## A target elastic constant C33 among crystals that contain bismuth

Here we have 10 crystals that contain bismuth, and we want the one whose elastic constant C33 is 67 GPa, give or take 7 GPa. The elastic constant C33 of each candidate gets calculated with MACE-MPA-0+D3(BJ) in MACE, one after the other. From earlier calculations we already know the formation energy of each candidate:

```
candidate      structure  formation energy (eV/atom)
Ba2Ca2BiPS          I4mm                       −1.31
BiSb5Se6            P3m1                       −0.28
AgBiSbI              R3m                       −0.20
Bi3SbSe6            R-3m                       −0.41
Ga2InBiO6             R3                       −1.81
AlGaBi2O6            R-3                       −2.02
BiSbI6                R3                       −0.77
LaSc2BiO6             R3                       −3.17
MnBi2Te2Se2         R-3m                       −0.31
Ba6Na2TaBiO12        R-3                       −2.62
```

Going by earlier results for crystals that contain bismuth, those whose formation energy is higher mostly have an elastic constant C33 that is lower. That steers the next pick.

1. Starting with Ba6Na2TaBiO12, we get an elastic constant C33 of 147 GPa.
2. The value is too high. A crystal with a higher formation energy is taken next, Ba2Ca2BiPS (−1.31 eV/atom), and gives 72 GPa.

Here we have it: this crystal is the one we wanted.